**Finding the biaxial strain in the (001) plane that gives Si2GeSn (P-4m2) a wanted mean nearest-neighbour distance**

We want the mean nearest-neighbour distance of Si2GeSn (P-4m2) to come to 2.508 Å, within 0.001 Å, by changing the biaxial strain in the (001) plane. Calculations with GFN1-xTB in tblite show when it does. Keep in mind that runs can be done at -1.5, -0.75, 0, +0.75 and +1.5 % and nowhere in between.

We start at 0 % and get 2.497 Å. Because stretching a crystal usually moves its atoms apart, a value that is too low points to +1.5 %. That run gives 2.508 Å. The result is within the tolerance, so no more runs are needed. The search took two runs.